At which pressure does ScBiO3 (P4mm) have a lattice parameter c of 4.391 Å, within 0.030 Å? This is determined with PBEsol calculations in VASP. Calculations can be set up at 0, 4, 8, 12 and 16 GPa and at no other settings.

Starting at 4 GPa gives 4.762 Å. Pressure usually shortens the lattice parameters. As the value is too high, 12 GPa is the next setting to try. It gives 4.387 Å. The target is met within the tolerance, which ends the search. The interpolated setting for exactly 4.391 Å is about 11.91 GPa.